For Cs2O (R-3m), the biaxial strain in the (0001) plane is sought at which the band gap amounts to 0.741 eV, with a tolerance of 0.006 eV. Calculations with LDA in FLEUR MaX-R8.1 serve to find it. All calculations were performed on structures that had been relaxed with PBEsol beforehand. The settings open to calculation are restricted to -1, 0, +1 and +2 %.

The starting point is 0 %, for which 0.822 eV is found. This value is too high. Since a single run does not show in which direction to proceed, a second run is made at -1 %. It gives 0.855 eV.

A linear estimate from the last two runs places the target at about +2.5 %. The run is therefore made at +2 %, the nearest available setting, and yields 0.741 eV. Since this falls within the tolerance, the search is complete, three runs having been made.